For ZrSi2O6 (C222), we search for the pressure that gives a change in volume per atom of -1.37 % within 0.20 %, using rigid-ion Morse in LAMMPS. The data set contains runs at 1.5, 3, 4.5 and 6 GPa only.

The search begins at 4.5 GPa, which gives -4.26 %.

Since the value is too low and one run gives no direction, the next run goes to 6 GPa. It returns -5.76 %.

From a linear estimate through the last two points, the target lies near 1.6 GPa. We take 1.5 GPa, the nearest setting, and get -1.42 %.

With this result inside the tolerance, the search is complete.